# Dependence of the mean nearest-neighbour distance of MgAlNi6C2 (P4/mmm) on biaxial strain in the (001) plane

Calculations with PBE in VASP are used to find the biaxial strain in the (001) plane at which MgAlNi6C2 (P4/mmm) has a mean nearest-neighbour distance of 2.0528 Å, within 0.0020 Å. Calculations can be carried out at -1.5, 0, +1.5 and +3 % and at no other settings.

A first run is made at 0 % and gives 2.0428 Å. Because stretching a crystal usually moves its atoms apart, and the value so far is too low, the search was moved to +3 %. A value of 2.0634 Å was found. From a straight line through the two most recent results, the target is expected near +1.5 %. At +1.5 %, the closest available setting, 2.0529 Å is obtained. This lies within the tolerance of the target, and the search is stopped here.